For MgC2 (I4/mmm), the thickness of a film with (001) faces is sought at which the ionisation energy equals 6.993 eV to within 0.004 eV. The calculations employ r2SCAN and were run in GPAW. The runs are restricted to 8.4, 11.2, 14.1 and 16.9 Å, and no other settings are available.

The initial run was made at 16.9 Å and produced 6.966 eV. The starting setting was the most extreme one available. Its value fell short of the target. Settings on the far side do not exist, so the search moved the other way. With 14.1 Å, the value is 6.990 eV. This value agrees with the target of 6.993 eV within the tolerance, and the search ends here.